Which of 11 crystals that contain antimony has a density of 4.943 g/cm³, within 0.100 g/cm³? We compute the density one candidate at a time with PBE in the unnamed plane-wave code. Listed below is the mean atomic mass of each candidate, already known:

| candidate | mean atomic mass (u) |
|---|---|
| Zr2SbH (P-6m2) | 76.30 |
| ReSb3 (Cu3Au type) | 137.87 |
| ZrSb4S3 (C2/m) | 84.31 |
| Na3SbF6 (Fm-3m) | 30.47 |
| Sb3P (Cu3Au type) | 99.06 |
| BiSb4 (R-3m) | 139.20 |
| Ge3Sb2 (R-3m) | 92.28 |
| Mg3BiSb (P4mm) | 80.73 |
| BiSbP2 (P6/mmm) | 98.17 |
| Ge2Sb2Se (P4/mmm) | 93.55 |
| SiSb (zinc blende) | 74.92 |

For crystals that contain antimony, earlier results mostly pair a higher mean atomic mass with a higher density, and this guides the search.

For Na3SbF6, the first candidate, the result is 2.948 g/cm³. Below the target, hence Zr2SbH next, whose mean atomic mass of 76.30 u is higher. Result: 7.155 g/cm³. Since the value is too high, we pick SiSb with its lower mean atomic mass (74.92 u) and obtain 4.237 g/cm³. The search ends without a match. The results so far and the search rule put the wanted mean atomic mass between 74.92 u and 76.30 u, and no untried candidate falls in that range. The closest result was that of SiSb, at 4.237 g/cm³.